# Selection from crystals of space group C2 by band gap

The band gap was to come to 5.3 eV, within 0.2 eV, for one of 12 crystals of space group C2. The candidates were calculated singly with HSE06 in VASP. Before these calculations, the structures had been relaxed with PBEsol.

The mean atomic mass of each candidate was already known and is listed below.

| candidate | mean atomic mass (u) |
|---|---|
| ZrTi2O6 | 31.44 |
| Zn2Cd2Te3Se | 102.17 |
| In2Cu2Te3S | 96.45 |
| Ta2Pb3O8 | 85.50 |
| ZnCdCu4Ge2Te8 | 99.88 |
| Li2TaNbO6 | 38.37 |
| AlGa2In4As7 | 82.15 |
| In2Au2Te3S | 129.81 |
| GaAg2BTe2Se2 | 88.68 |
| YSc2In3N6 | 50.61 |
| In2Ag2Te3S | 107.53 |
| SnCO4 | 32.45 |

Among crystals of space group C2, earlier results had shown that the band gap was mostly smaller where the mean atomic mass was higher. The candidates were picked with this in mind.

First, In2Ag2Te3S was calculated: 1.0 eV.

This was too low, so a crystal with a lower mean atomic mass came next: ZrTi2O6, whose mean atomic mass was 31.44 u. It gave 5.4 eV.

This one fell within the tolerance and was taken as the result of the search for 5.3 eV.